# Matching a target band gap within a set of crystals of three elements

Calculations with PBE+D3 in PySCF, performed for one candidate at a time, were used to find which of 9 crystals of three elements has a band gap of 1.08 eV, within 0.08 eV. The crystal structures used here had previously been relaxed with r2SCAN. The mean atomic mass of each candidate is already known and listed below.

| candidate | mean atomic mass (u) |
|---|---|
| K2SnCl6 (Fm-3m) | 45.51 |
| Al3Sb2As (Imm2) | 66.56 |
| ZnCd3Se4 (Pc) | 89.81 |
| ZnCd3Se4 (Pm) | 89.81 |
| Al2SbP (R3m) | 51.67 |
| K2SnCl6 (P4/mnc) | 45.51 |
| ZnCd3Se4 (P2_1) | 89.81 |
| K2SnCl6 (P2_1/c) | 45.51 |
| ZnCd3Se4 (Pmc2_1) | 89.81 |

For crystals of three elements, earlier results indicate that the band gap is mostly smaller where the mean atomic mass is higher. This served as a guide in the search.

1. The first candidate, ZnCd3Se4 (Pc), gives a band gap of 0.69 eV.
2. With the value below the target, we turned to Al3Sb2As, whose mean atomic mass is lower at 66.56 u, giving 1.10 eV.

This value for Al3Sb2As, 1.10 eV, meets the target, completing the search.